### In-plane stress of BN (P-6m2) as a function of biaxial strain in the (0001) plane

Search for the biaxial strain in the (0001) plane that brings the in-plane stress of BN (P-6m2) to 18.97 GPa, within 4.00 GPa. The values are calculated with LDA in SIESTA. Only the following settings are available: -3, -1.5, +1.5 and +3 %.

First run: -1.5 %, giving -18.95 GPa. Because more stretching needs more tensile stress and the current value is too low, the next setting to try is +1.5 %. This yields 16.39 GPa. The result is close enough to the target 18.97 GPa. No further run is needed.